# Tuning the band gap of TaPb2BiO6 (C2/m) by biaxial strain in the (100) plane

This section determines the biaxial strain in the (100) plane for which the band gap of TaPb2BiO6 (C2/m) is 1.65 eV within 0.01 eV. All runs use PBEsol in VASP 6.6.1. Runs are available at -3, -2, -1 and 0 % and at no intermediate or further settings.

The first calculation is done at 0 % and gives 1.62 eV. With the first run at the edge of the range giving too low a value, the search could only move in one direction. -1 % was therefore used next and gave 1.65 eV. This is within the tolerance, so the search ends after two runs.